We seek, among 8 crystals that contain boron, a crystal whose minimum direct gap equals 2.5 eV to within 0.1 eV. Each candidate is computed in turn with PW91 in VASP.

Earlier calculations give the formation energy of each candidate, as listed below.

```
candidate,formation energy (eV/atom)
BaSnB2O6 (R-3),-2.5016
SrSnB2O6 (R-3),-2.5133
SrAl2B2S7 (R32),-0.9335
SrAl2B2Se7 (R32),-0.6444
MgSnB2O6 (R-3),-2.4009
SnPbB2O6 (R-3),-2.0784
CaSnB2O6 (R-3),-2.5223
SrAl2B2O7 (R32),-2.9624
```

Among crystals that contain boron, a higher formation energy has mostly gone with a smaller minimum direct gap in earlier results. The choice of candidates follows this trend.

We begin with MgSnB2O6, obtaining 3.7 eV.

Next is SrAl2B2S7, whose formation energy of −0.9335 eV/atom is higher. Its result is 2.5 eV.

This identifies the crystal sought, which concludes the search.